## The electron affinity of films that contain zirconium and the search for a match

There are 17 films that contain zirconium to choose from. We want one with an electron affinity of 2.38 eV, give or take 0.10 eV. Each candidate is calculated in turn with PBE in GPAW 26.7.0. Earlier calculations supply one number per candidate: its band gap. The table gives these numbers.

```
candidate	crystal structure	film	band gap (eV)
Zr3Ti2O10(100)	–	9 Å, Ti at the surface	1.674
BaZrS3(100)	Pnma	10.8 Å	1.003
ZrCdSeC(11-20)	P3m1	6.0 Å	1.008
Zr2Ti2SeO7(100)	–	8 Å, Se at the surface	2.489
BaSrZrHfO6(100)	I-4	8.8 Å	3.537
ZrCoBi(110)	half-Heusler	8.8 Å	0.236
ZrGeTe4(110)	Cmc2_1	11.5 Å	0.481
Zr3Sn2O10(100)	–	9 Å, Sn at the surface	0.641
ZrHf3O8(010)	Immm	10.3 Å	2.425
Sr2ZrHfO6(001)	P2_1/c	8.8 Å	3.557
ZrO2(100)	P4_2/nmc	10.9 Å	3.545
ZrTiS4(010)	P2_1/m	5.6 Å	0.577
Zr3HfO8(010)	Immm	10.4 Å	2.553
ZrSiC2(11-20)	R3m	6.6 Å	0.707
CaZrO3(100)	Pnma	8.7 Å	3.700
Zr3Hf2O10(100)	–	9 Å, Hf at the surface	3.067
ZrHfSe4(010)	P2_1/m	4.0 Å	1.559
```

The choice follows a trend seen in earlier results for films that contain zirconium. In these crystals, the electron affinity mostly falls as the band gap rises. A larger band gap usually means a smaller electron affinity. We start with Zr3Ti2O10(100). The result is 4.32 eV. To bring the value down, we need a larger band gap. CaZrO3(100) has 3.700 eV and gives 2.31 eV. CaZrO3(100) meets the target of 2.38 eV, with 2.31 eV. The search took two runs.